The aim is to find, among 13 crystals that contain zinc, a crystal whose mean nearest-neighbour distance is 2.67 Å to within 0.03 Å. Candidates were calculated one after another using r2SCAN in the unnamed plane-wave code. Each candidate is listed below together with its known mean atomic mass.

| candidate | structure | mean atomic mass (u) |
|---|---|---|
| CdZnS2 | P-4m2 | 60.5 |
| ZnCdIN | R3m | 79.7 |
| ScZnPd | Cmcm | 72.3 |
| ZnIn3Se3S | Pm-3m | 84.9 |
| Zn2TeS | P3m1 | 72.6 |
| Ca5ZnO6 | Amm2 | 30.1 |
| TiZnPt2 | Heusler | 125.9 |
| TiZnO3 | R-3 | 32.2 |
| ZnCd | CsCl type | 88.9 |
| Y3Zn2Pd | P4/mmm | 84.0 |
| MnZn6O8 | Fm-3m | 38.3 |
| ZnCd2S3 | Imm2 | 64.4 |
| ZnHg2Te2S | Cm | 125.6 |

The selection is guided by earlier results for crystals that contain zinc: in these, a higher mean atomic mass mostly goes with a larger mean nearest-neighbour distance.

A first calculation on ZnHg2Te2S yields 2.52 Å.

As the result falls short of the target, the search moves to a higher mean atomic mass. The next candidate, TiZnPt2 (125.9 u), yields 2.69 Å.

Since the value is within the tolerance, this crystal is identified as the one sought, and no further candidates need to be examined.